Which of these 15 crystals of three elements reaches a band gap of 0.71 eV? A miss of up to 0.10 eV is allowed. We compute the band gap of one candidate after another, using LDA in GPAW.

The mean atomic mass is already known for every candidate. It is listed below.

```
candidate     structure  mean atomic mass (u)
Li2BiCl5           I4/m                  50.0
LiInO2         P4_12_12                  38.4
YPtSb      half-Heusler                 135.2
Al2BiSb           P-4m2                  96.2
GePbBi2             R3m                 174.4
ZrPtSi2            Pmma                  85.6
TaWSi4           P4/mmm                  79.5
Cs4BrCl3           Pmmm                  89.7
SrCN2              R-3m                  31.9
Ti2RuMo          P4/mmm                  73.2
LiNbO3              R3c                  29.6
NaInSe2            R-3m                  73.9
SbAsO4           I4_1/a                  43.4
GaTlF4            I-4m2                  58.3
AlInAs2            P3m1                  72.9
```

Earlier results for crystals of three elements show a pattern. Those with a higher mean atomic mass mostly have a smaller band gap. This guides our choice. Start with GaTlF4. The calculated band gap is 3.28 eV. That is too high. So we pick a crystal with a higher mean atomic mass: YPtSb, whose mean atomic mass is 135.2 u. It gives 0.50 eV. This is below the target. Next comes Al2BiSb, whose mean atomic mass is lower: 96.2 u. It gives 0.67 eV. So this crystal is the one sought. We stop here.